The task is to find the biaxial strain in the (001) plane at which HfPt2SnSe8 (P2/m) has a mean nearest-neighbour distance of 2.5666 Å, within 0.0010 Å. I use r2SCAN+rVV10 in VASP for the calculations. You can choose among -1.5, -0.75, 0, +0.75 and +1.5 %, since these are the settings at which runs can be done.

Starting at 0 %, I obtain 2.5598 Å. The current result is too low. I use the fact that stretching a crystal usually moves its atoms apart to choose the side, and run +1.5 %. The result is 2.5694 Å.

The linear estimate from the last two runs is about +1.06 %. I use +0.75 %, the nearest available setting, which gives 2.5645 Å. Neither +0.75 % nor +1.5 % gives a result within the tolerance, although they are neighbours and 2.5666 Å lies between their results. There is no setting in between to try. The closest is +0.75 %, at 2.5645 Å, and a straight line between the two results suggests about +1.07 %.